The volume per atom of Al4TeSeS2 (P3m1) depends on the biaxial strain in the (0001) plane, and the task is to find the setting at which it equals 24.775 Å³ within 0.030 Å³. All calculations use SevenNet-l3i5+D3(BJ) in SevenNet. Only the settings 0, +0.5, +1 and +1.5 % are available for the runs.

The search begins at +0.5 %, where the result is 24.961 Å³.

So far the value is too high. Since stretching a crystal usually gives it more volume, the next setting should lie on the side that corrects this, and 0 % was chosen. It gave 24.788 Å³. The value now agrees with the target of 24.775 Å³ within the tolerance, and the search is complete after two runs.